This section determines the pressure at which the Fermi velocity of V3Ag (Cu3Au type) equals 2.44 ×10⁵ m/s to within 0.01 ×10⁵ m/s, using r2SCAN calculations in GPAW. Runs can be performed at 0, 2.5, 5 and 7.5 GPa and at no other settings.

A first calculation at 0 GPa gives 2.36 ×10⁵ m/s.
The search began at an extreme of the available settings. The value obtained there was too low, which leaves only settings on one side. Of these, 2.5 GPa is taken next and gives 2.40 ×10⁵ m/s.
A straight line through the last two runs reaches the target at about 5.0 GPa. The nearest available setting, 5 GPa, gives 2.44 ×10⁵ m/s.
This value meets the target of 2.44 ×10⁵ m/s within the tolerance, and no further run is needed.